Selecting a crystal from crystals that contain vanadium by its longitudinal speed of sound

A longitudinal speed of sound of 4.79 km/s, within 0.20 km/s, is the target. The 10 candidates are crystals that contain vanadium, and each is calculated individually with r2SCAN in the unnamed code. The table below lists the volume per atom for each candidate. The values come from earlier calculations.

\begin{tabular}{lrr}
\hline
candidate & structure & volume per atom (Å³) \\
\hline
VFeSb & half-Heusler & 15.9 \\
TiVCN & P3m1 & 9.2 \\
TiV2MoN4 & P3m1 & 9.2 \\
ZrTaV4 & Pmma & 15.7 \\
VPd2 & Immm & 14.1 \\
ThVB4 & Cmmm & 11.0 \\
VMoN2 & Imm2 & 9.3 \\
V2Cd2O7 & C2/m & 14.1 \\
Ti2VCN2 & I4/mmm & 9.3 \\
VWN2 & Imm2 & 9.4 \\
\hline
\end{tabular}

Earlier results for crystals that contain vanadium show that those with a larger volume per atom mostly have a lower longitudinal speed of sound. This guides the choice of candidates.

1. The search starts with TiVCN, which gives 9.41 km/s.
2. Since the result lies above the target, a crystal with a larger volume per atom is taken next: ZrTaV4, at 15.7 Å³, which gives 4.80 km/s.

The result meets the target of 4.79 km/s within the tolerance. This crystal is the one sought, and the search ends after two runs.